Candidates: 17 crystals of space group Cm. Target density: 4.32 g/cm³, within 0.10 g/cm³. Method: PET-OMAD-S in UPET 0.3.1, one candidate at a time.

Below, each candidate appears with its known mean atomic mass.

| candidate | mean atomic mass (u) |
|---|---|
| ZnHg3Te2Se2 | 135.0 |
| Si2GeSn | 61.9 |
| Cd3HgTe4 | 131.0 |
| Ga2In3N5 | 55.4 |
| TiSi3C4 | 22.5 |
| ZrSiGe4Sn2 | 80.9 |
| Sc2Al3In2N7 | 35.6 |
| Al2GaAs2P | 50.8 |
| Mg3Cd5Te8 | 103.5 |
| BiSb3Te5Se | 129.1 |
| VW2Si3Ge3 | 80.1 |
| GaBAs2 | 57.6 |
| PbGeO3 | 65.6 |
| Sn9C | 108.0 |
| Sc4InB2N7 | 29.6 |
| MgZn2CdSeS3 | 55.3 |
| ZnCdHg2Te4 | 136.2 |

Earlier results for crystals of space group Cm show a trend. Those with a higher mean atomic mass mostly have a higher density. This guides the choice.

First up: GaBAs2, with a calculated density of 5.36 g/cm³. The value lies above the target. A candidate with a lower mean atomic mass is needed. Sc4InB2N7, at 29.6 u, gives 4.33 g/cm³. This is the crystal sought. The search ends after two runs.